Among 11 films that contain sulfur, I searched for one with an electron affinity of 3.00 eV, to within 0.07 eV, calculating candidates one by one with PBE in GPAW 26.7.0.

From earlier calculations I already have the mean nearest-neighbour distance for every candidate, listed below.

```
candidate       crystal structure                   film  mean nearest-neighbour distance (Å)
Ba2SO(11-20)                 P3m1                  4.6 Å                                2.577
Ti3S2O4(001)                    –  7 Å, S at the surface                                2.023
TiCu4S4(001)                I-42m                 10.7 Å                                2.299
Si2SO3(0001)                    –  7 Å, S at the surface                                1.687
LiGaS2(11-20)                 R3m                  3.6 Å                                2.354
InCuSeS(010)                   Cc                 12.1 Å                                2.376
Ge5Te3SeS(010)                 Cm                  6.2 Å                                2.573
NaBiS2(11-20)                R-3m                  8.1 Å                                2.635
AgGaS2(110)                 I-42d                  6.1 Å                                2.321
PtSiS(001)                  P2_13                  5.8 Å                                2.252
SiS2(110)                   I-42d                 11.4 Å                                2.108
```

The choice is guided by earlier results for films that contain sulfur, where a larger mean nearest-neighbour distance has mostly come with a smaller electron affinity. Starting with Ge5Te3SeS(010), I obtain an electron affinity of 4.25 eV. That is too high, so I take a crystal with a larger mean nearest-neighbour distance: NaBiS2(11-20), with 2.635 Å. It gives 2.97 eV. This is the crystal I was looking for.